Among 13 crystals of three elements, we searched for one with a maximum zone-centre phonon frequency without LO shift of 1000.9 cm⁻¹ to within 30.0 cm⁻¹. Each candidate was calculated in turn with PBE+rVV10L as implemented in VASP. The table below lists the mean nearest-neighbour distance of each candidate, taken from earlier calculations.

| candidate | structure | mean nearest-neighbour distance (Å) |
|---|---|---|
| SnPbO3 | cubic perovskite | 2.2248 |
| ScAlN2 | P3m1 | 1.9491 |
| InAlN2 | P3m1 | 1.9626 |
| TiSiO4 | F-43m | 1.6607 |
| LiPd2As | Heusler | 2.6488 |
| SnPb3Te4 | Pm-3m | 3.2391 |
| Zn2IN | P3m1 | 2.1578 |
| ZrRu3C | Pm-3m | 2.2085 |
| PbZrO3 | cubic perovskite | 2.2591 |
| SiCO4 | F-43m | 1.4104 |
| AlBN2 | P3m1 | 1.6474 |
| K3AuO | Pm-3m | 2.8485 |
| HgHF | half-Heusler | 2.3780 |

For crystals of three elements, earlier results indicate that the maximum zone-centre phonon frequency without LO shift is mostly lower where the mean nearest-neighbour distance is larger. The choice of candidates follows this trend. Zn2IN was calculated first and gave a maximum zone-centre phonon frequency without LO shift of 573.9 cm⁻¹. The last result fell short of the target. We therefore moved to a smaller mean nearest-neighbour distance and calculated AlBN2 (1.6474 Å), obtaining 1005.7 cm⁻¹. It is therefore the crystal that was looked for. The search required two runs.